# A target band gap among crystals of space group Pmn2_1 that contain oxygen

The aim is to find, among 8 crystals of space group Pmn2_1 that contain oxygen, a crystal whose band gap is 0.7 eV within 0.1 eV. We calculate one candidate after another, using LDA in Quantum ESPRESSO. The mean atomic mass of each candidate is already known and is listed below.

```
candidate  mean atomic mass (u)
AlHO2                        15
GaHO2                        26
TaVO4                        49
InHO2                        37
WSnO5                        55
SiGeO4                       27
HfWO5                        63
TaNbO5                       51
```

To choose the next candidate, we rely on a trend seen in earlier results for crystals of space group Pmn2_1 that contain oxygen: a higher mean atomic mass mostly comes with a smaller band gap.

1. For the first candidate, TaNbO5, the calculation gives 2.0 eV.
2. The result is above the target, so we pick a crystal with a higher mean atomic mass. HfWO5, at 63 u, gives 0.7 eV.

With 0.7 eV, HfWO5 meets the target of 0.7 eV, and the search ends after two runs.